Which of 13 crystals of space group I4mm reaches a maximum zone-centre phonon frequency without LO shift of 536.1 cm⁻¹, within 30.0 cm⁻¹? To answer this, the maximum zone-centre phonon frequency without LO shift is computed with MACE-MPA-0 in MACE 0.3.16 for one candidate at a time.

The following table gives the volume per atom of the candidates, taken from calculations made earlier.

\begin{tabular}{lr}
\hline
candidate & volume per atom (Å³) \\
\hline
Ba4BiPSe & 44.6 \\
SrMgOsO4 & 12.9 \\
Lu2AlGa2N5 & 11.3 \\
ScBiSeO2 & 17.2 \\
ScBiSO2 & 15.9 \\
LiGdAl3 & 19.4 \\
HfTiGe2O6 & 13.6 \\
ZrHfPb3O7 & 15.7 \\
Ba3ZrHfO7 & 16.5 \\
VCoNiSi6 & 13.9 \\
ScBiTeO2 & 18.6 \\
HfNbVN3 & 10.7 \\
LaInRh2Pb & 23.6 \\
\hline
\end{tabular}

Among crystals of space group I4mm, earlier results show that those with a larger volume per atom mostly have a lower maximum zone-centre phonon frequency without LO shift. This guides the choice of the next candidate.

The first calculation, for ScBiTeO2, yields 455.7 cm⁻¹. This is too low, so the next candidate should have a smaller volume per atom. The choice is ZrHfPb3O7, whose volume per atom is 15.7 Å³, and it gives 685.9 cm⁻¹. Drawing a straight line through the two most recent results places the target near a volume per atom of 17.6 Å³. The nearest remaining crystal is ScBiSeO2, at 17.2 Å³, which yields 486.0 cm⁻¹. With the last result too low, ScBiSO2 is chosen next for its smaller volume per atom of 15.9 Å³. Its calculation gives 516.6 cm⁻¹. The result matches the target of 536.1 cm⁻¹ within the tolerance, so the search stops with this crystal.